**Which of the crystals that contain germanium has the wanted minimum direct gap**

The question is which of 12 crystals that contain germanium has a minimum direct gap of 1.36 eV, within 0.09 eV. We calculate the minimum direct gap with PBEsol in GPAW, one candidate at a time. One thing to keep in mind: the structures were relaxed beforehand with a different method, PBE. Here's the mean atomic mass of each candidate, known before we start.

| candidate | structure | mean atomic mass (u) |
|---|---|---|
| Si5Ge7 | P3m1 | 54.1 |
| HfTiGe2O6 | Pmm2 | 46.8 |
| MgCdGe2O6 | R3 | 37.8 |
| ScTaPd2Ge2 | R3m | 97.3 |
| Zr2GeO6 | C222 | 39.0 |
| Hf5GeN8 | Pm | 76.9 |
| SiGe4SnN8 | C2/m | 39.2 |
| Hf2GeN4 | Pm | 69.4 |
| ZrGeO4 | I-4m2 | 38.0 |
| CsGeCl3 | R3m | 62.4 |
| Ge2CSO | Cc | 41.1 |
| Si3GeO8 | C2/m | 23.7 |

Among crystals that contain germanium, a higher mean atomic mass has mostly gone with a smaller minimum direct gap in earlier results, so we can use the mean atomic mass as a guide.

First we calculate Zr2GeO6. The result is 4.63 eV. The value is above the target, so we move to ScTaPd2Ge2, with its higher mean atomic mass of 97.3 u. It gives 1.22 eV. We're under the target, so the next candidate should have a lower mean atomic mass. Hf5GeN8 has 76.9 u, and it comes out at 1.32 eV. So this crystal is the match, and the search ends after three runs.